## Finding the strain along [0001] under uniaxial stress that gives Na2SrSnO4 (P-6m2) a chosen minimum direct gap

The aim here is a minimum direct gap of 1.05 eV for Na2SrSnO4 (P-6m2), to within 0.01 eV, by adjusting the strain along [0001] under uniaxial stress. Each trial is a calculation with PBE in CP2K. It helps to keep in mind that the calculations cover just -1.6, -0.8, 0, +0.8 and +1.6 %, and nothing beyond these settings.

We begin at 0 %, which gives 0.97 eV. This falls short of the target. One result alone cannot tell us the direction to go, so we try +1.6 % next and get 1.05 eV. The search ends at +1.6 %, where the result of 1.05 eV meets the target, after two runs.